**Adjusting share of Zn replaced by Fe to set the lattice parameter a of MgZn5O6 (Cm)**

Calculations with PBE in the unnamed plane-wave code were used to find the share of Zn replaced by Fe at which the lattice parameter a of MgZn5O6 (Cm) came to 11.972 Å, to within 0.004 Å. Runs were available for 0, 6.67, 10 and 20 %, and only for these.

The first run, at 10 %, gave 12.008 Å. The first value exceeded the target, and a second run at 6.67 % was needed to find the direction. It gave 12.002 Å. The last step went the right way but not far enough, so 0 %, further on, was run next. It gave 11.975 Å. Since this met the target within the tolerance, the search was complete after three runs.